The aim is to find the biaxial strain in the (100) plane for which Ga6AsP5 (Pmm2) has a minimum direct gap of 1.105 eV, to within 0.020 eV. Calculations with PBE, carried out in ABINIT 10.8.3, serve this purpose. For this purpose, computations are limited to the values -0.8, 0, +0.8 and +1.6 %.

At 0 %, the first run produces a value of 1.246 eV. This value is too high, and a single run does not indicate in which direction to proceed. A second run is therefore made at +0.8 %, giving 1.095 eV. The target is thereby reached within the tolerance, and the search closes after two runs. An interpolation between the runs indicates that exactly 1.105 eV corresponds to about +0.747 %.